# CoSn (P6/mmm): matching a target transverse strain through the strain along [0001] under uniaxial stress

The task was to find the strain along [0001] under uniaxial stress that brought the transverse strain of CoSn (P6/mmm) to −0.6 %, within 0.1 %. Each run was an LDA calculation done in VASP. We could only run calculations at -3, -1.5, +1.5 and +3 %, so we limited the search to these settings.

We started at −3 % and got 0.7 %.

At this point the value was too high. We knew that a crystal that is stretched in one direction usually shrinks across it, so we chose −1.5 % as the next setting, on the side that this pointed to. It gave 0.3 %.

Using a linear estimate from the last two runs, we expected the target at about +1.9 %. The run at +1.5 %, the nearest available setting, gave −0.3 %.

From the last two points, a straight line gave about +3.0 % for the target. The nearest available setting was +3 %. It gave −0.6 %.

That met the target: at +3 % the value was −0.6 %. We needed four runs in total to reach −0.6 %.